The question here is which of 8 crystals of space group Fmm2 has a density of states near the Fermi level of 0.55 states/eV per atom, within 0.01 states/eV per atom. We calculate the density of states near the Fermi level for one candidate at a time with r2SCAN in VASP.

The table below gives the mean atomic mass of each candidate, which is known beforehand.

```
candidate  mean atomic mass (u)
TaWMo                     153.6
NbWMo                     124.2
Cs4Si3Se3                  85.3
Cs4Si3Te3                  99.9
Cs4Si3S3                   71.2
NbWMoSi6                   60.1
Ag3W4                     151.3
Cs4Ge3S3                   84.6
```

The choice is guided by a trend seen in earlier results for crystals of space group Fmm2: the ones with a higher mean atomic mass mostly have a higher density of states near the Fermi level.

We start with NbWMo, which gives 0.47 states/eV per atom. Since that falls short, we go for a higher mean atomic mass. Ag3W4, with a mean atomic mass of 151.3 u, gives 0.55 states/eV per atom. The result falls inside the tolerance, so this crystal is the one we were after.